What pressure gives LaYIn2O6 (P3m1) the wanted density

I search for the pressure that gives LaYIn2O6 (P3m1) a density of 6.898 g/cm³ (tolerance 0.020 g/cm³), calculating with PBEsol in Quantum ESPRESSO. My calculations are restricted to 0, 3, 6 and 9 GPa, so the answer has to come from those runs.

At 3 GPa the first run gives 7.031 g/cm³. The value so far is too high. Since pressure raises the density, I moved to 0 GPa, which gives 6.886 g/cm³.

That is inside the tolerance, and I need no further runs. From interpolation between the runs, 6.898 g/cm³ itself would fall at about 0.25 GPa.